Among 10 crystals of space group R-3, one with a Debye temperature of 190.9 K, within 10.0 K, is wanted. Calculations with PBE in VASP 6.6.1 treat one candidate at a time.

We know the mean atomic mass of all candidates beforehand. It is given in the table.

```
candidate	mean atomic mass (u)
MgZrO3	32.7
Y2ScAlO6	34.6
MgSnO3	38.2
ZnPbCl6	60.7
Li2NbSbO6	32.5
Li2NbBiO6	41.2
Lu2O3	79.6
Li2NbAsO6	27.8
Ti2SnPbO6	51.8
LiNbO3	29.6
```

Among crystals of space group R-3, a higher mean atomic mass has in earlier results mostly gone together with a lower Debye temperature. The search draws on this tendency. The first candidate is LiNbO3. Its Debye temperature comes out as 416.6 K. Too high a result points to a crystal with a higher mean atomic mass. The choice is Ti2SnPbO6, with 51.8 u. It yields 334.4 K. This is too high, so a crystal with a higher mean atomic mass comes next. It is ZnPbCl6, with a mean atomic mass of 60.7 u, and it gives 195.3 K. This value is close enough to the target of 190.9 K. The search among the crystals ends here.